Among 11 crystals of space group Pm-3m, we seek a Young's modulus of 109.4 GPa, within 3.0 GPa. Each trial is one PBE+D3(BJ) calculation in CP2K. Below, mean nearest-neighbour distance for each candidate, taken from earlier calculations.

| candidate | mean nearest-neighbour distance (Å) |
|---|---|
| Sr3BiP | 3.1012 |
| Sr3PbO | 2.8057 |
| Sn4As3P | 2.8558 |
| K3LiI4 | 3.4082 |
| Mg3ZnO4 | 2.1287 |
| KLi3I4 | 3.1463 |
| Sr3BiAs | 3.1577 |
| Ca3PbO | 2.6206 |
| Ba3PbO | 2.9943 |
| Sn4AsP3 | 2.8051 |
| Sr3BiN | 2.8284 |

For crystals of space group Pm-3m, earlier results show that those with a larger mean nearest-neighbour distance mostly have a lower Young's modulus, so the choice follows mean nearest-neighbour distance.

1. Calculating Mg3ZnO4 first yields a Young's modulus of 281.9 GPa.
2. The result is above the target, so we move to a larger mean nearest-neighbour distance and take Ba3PbO, at 2.9943 Å. Result: 65.4 GPa.
3. A straight line through the last two results puts the target at a mean nearest-neighbour distance of about 2.8184 Å. Of the crystals left, Sr3BiN comes nearest (2.8284 Å), and it gives 90.9 GPa.
4. By a straight line through the last two points, the target needs a mean nearest-neighbour distance near 2.7080 Å. Ca3PbO, with 2.6206 Å, is closest among the rest and yields 110.8 GPa.

The search ends here: this crystal is the one sought, after four runs.